**Which thickness of a film with (010) faces gives AlGaIn2P4 (Cm) the ionisation energy we want?**

I want the ionisation energy of AlGaIn2P4 (Cm) to come to 5.393 eV, within 0.020 eV, and I search for the thickness of a film with (010) faces that achieves this with PBEsol calculations in VASP. I can only run the calculations at 4, 6, 8 and 10 Å, so the answer must be picked from these settings.

Starting at 8 Å, I obtain 5.521 eV. I am above the target and do not yet know in which direction to go. At 10 Å I get 5.386 eV. That is close enough to 5.393 eV, and the search ends.